### Screening crystals that contain indium for a target volume per atom

The task is to identify which of 17 crystals that contain indium has a volume per atom of 14.32 Å³, within 0.50 Å³. The volume per atom is calculated with PBEsol in VASP, one candidate at a time.

The candidates are listed below together with their mean atomic mass, which is known beforehand.

```
candidate    structure  mean atomic mass (u)
AlInAg2Se4        P2_1                  84.2
Al3InAs2P2        P3m1                  50.9
In2AsP            Pmm2                  83.9
YAlIn2N4           I-4                  50.2
GaIn4SbAs4       I-4m2                  95.0
AlInSe3            R32                  75.7
InB3P4           P-4m2                  33.9
ScAl5In2N8        P2/m                  32.6
AlIn4As4P           Cm                  81.7
Al5InAs4N2        Pmm2                  48.1
In3Pb             Cmmm                 137.9
In3Au2           P-3m1                 147.7
In3CuAu2Sn6       P3m1                 126.2
Ga4In2As3P3         P1                  68.9
ZnIn2SnO4        P-3m1                  59.7
Ga3In3Sb2N4       P3m1                  71.1
MgGaInSe4          R3m                  75.0
```

The choice of candidates is guided by earlier results for crystals that contain indium, in which a higher mean atomic mass mostly accompanies a larger volume per atom. The first calculation, for Al3InAs2P2, gives 22.84 Å³. As the result exceeds the target, the next candidate should have a lower mean atomic mass. ScAl5In2N8, at 32.6 u, is chosen and yields 9.74 Å³. A straight line through the last two results puts the target at a mean atomic mass of about 39.0 u. Of the remaining candidates, InB3P4 comes closest, at 33.9 u, and gives 14.29 Å³. The search among the crystals is therefore complete, with this crystal meeting the target of 14.32 Å³.